**Screening of crystals that contain germanium for a chosen mean nearest-neighbour distance**

Which of 9 crystals that contain germanium has a mean nearest-neighbour distance of 2.4564 Å, within 0.0090 Å? To answer this, the mean nearest-neighbour distance was calculated for one candidate at a time with PET-OMat-S in UPET.

The mean atomic mass is already known for every candidate and is listed below.

| candidate | structure | mean atomic mass (u) |
|---|---|---|
| La2CdGe | Amm2 | 115.72 |
| LaNi2SiGe | Fmm2 | 71.40 |
| Si4GeC3 | Amm2 | 27.63 |
| NiPdIr2Ge4 | Pm | 105.01 |
| Mg2Hg2Ge3PbAs8 | C2 | 92.14 |
| SiGe7 | Cm | 67.06 |
| V2Co4Si3Ge | Amm2 | 49.45 |
| NiIrGe2 | Pmn2_1 | 99.04 |
| TiGe | P6_3/mmc | 60.25 |

Earlier results for crystals that contain germanium show that those with a higher mean atomic mass mostly have a larger mean nearest-neighbour distance. This trend guided the choice of candidates.

The first candidate is Si4GeC3, with a calculated mean nearest-neighbour distance of 1.9666 Å. Since the value falls short, a candidate with a higher mean atomic mass comes next. That is LaNi2SiGe (71.40 u), which gives 2.5153 Å. A straight line through the last two results puts the target at a mean atomic mass of about 66.70 u. Of the remaining candidates, SiGe7 comes nearest (67.06 u) and gives 2.4608 Å. Hence this crystal is the one being looked for, and no further candidates need to be examined.